For GaInN2 (P3m1), the surface energy depends on thickness of a film with (11-20) faces. The aim is a value of 1.189 J/m², within 0.001 J/m². The calculations are done with MACE-MPA-0 in MACE. The settings at which a calculation may be performed are restricted to 5, 6.7, 8.4 and 10.1 Å.

The first result is 1.186 J/m². It comes from the run at 8.4 Å.

This is too low. One run does not show which way to go. So the second run is at 6.7 Å. It gives 1.189 J/m².

The target is 1.189 J/m², and this is within the tolerance. We stop here.